This page records a search among 16 crystals of space group Pm-3m that contain oxygen for a Young's modulus of 108 GPa, with a tolerance of 7 GPa. Each candidate is calculated in turn with PBE in VASP.

The table below lists the formation energy for each candidate, taken from earlier calculations.

| candidate | formation energy (eV/atom) |
|---|---|
| SrCo3O4 | −0.78 |
| BaEu3O4 | −2.65 |
| Zn3CdO4 | −1.13 |
| Ce3ZrO8 | −3.42 |
| MgZn3O4 | −1.65 |
| Mg3ZnO4 | −2.37 |
| Ca4S3O | −2.20 |
| Yb4S3O | −2.32 |
| Sr3SnO | −1.51 |
| Yb3SnO | −1.80 |
| BaCd3O4 | −1.21 |
| CeZr3O8 | −3.38 |
| K8SeO3 | −0.98 |
| Eu3GaO | −1.34 |
| Ca3SnO | −1.63 |
| Ba4Se3O | −2.01 |

For crystals of space group Pm-3m that contain oxygen, previous results suggest that the Young's modulus is usually lower when the formation energy is higher. This steers the search.

The first candidate is CeZr3O8, and its Young's modulus comes out as 243 GPa. Too high, then, so we look for a higher formation energy and pick Yb3SnO (−1.80 eV/atom). The result is 125 GPa. From a straight line through the last two results, the formation energy we want is about −1.57 eV/atom. The nearest remaining candidate is Ca3SnO (−1.63 eV/atom), giving 107 GPa. This is the crystal we were looking for, so the search ends here.